Calculations with PBEsol in VASP 6.6.1 are made one candidate at a time, to find which of 11 crystals that contain selenium has a maximum zone-centre phonon frequency without LO shift of 402 cm⁻¹, within 4 cm⁻¹.

For every candidate, the volume per atom is known from previous calculations:

\begin{tabular}{lrr}
\hline
candidate & structure & volume per atom (Å³) \\
\hline
Sb2TeSeS & P2\_1/m & 27.9 \\
Mg3ZnSe4 & R-3m & 19.8 \\
ZrHf2TiSe8 & P-42m & 22.5 \\
AlInSe2 & I4/mcm & 23.8 \\
MgZnSe2 & P-4m2 & 24.2 \\
ZnPbSe2 & P-4m2 & 29.6 \\
MgZn2Se3 & I-4m2 & 23.6 \\
Na4SrSe2I2 & P4/mmm & 34.9 \\
TiSeO & half-Heusler & 15.1 \\
MgCd2SeS2 & I-4m2 & 25.1 \\
LiTaSe2 & P6\_3/mmc & 17.6 \\
\hline
\end{tabular}

A useful pattern holds for crystals that contain selenium in earlier results: a larger volume per atom mostly comes with a lower maximum zone-centre phonon frequency without LO shift.

The first candidate is ZnPbSe2, and its maximum zone-centre phonon frequency without LO shift comes out as 180 cm⁻¹.

Below the target, then. Next in line is LiTaSe2, chosen for its smaller volume per atom of 17.6 Å³, and it gives 401 cm⁻¹.

This crystal fits, and the search ends here.